## Reaching a target Poisson's ratio in Cd6SeS5 (Cm) by varying the share of S replaced by Te

We want the share of S replaced by Te at which Cd6SeS5 (Cm) has a Poisson's ratio of 0.337. A deviation of up to 0.001 is acceptable. The calculations use PET-OMat-S in UPET. Runs are available only at 0, 20, 60, 80 and 100 %.

The starting point is 80 %. There the value is 0.342.

This value is too high. One run does not show which way to go. So a second run is made at 60 %, and it gives 0.345.

Wrong direction. The run at 100 %, on the opposite side, yields 0.336.

The result is close enough to 0.337. The search is complete after three runs.

Interpolation gives about 96.7 % as the setting for exactly 0.337.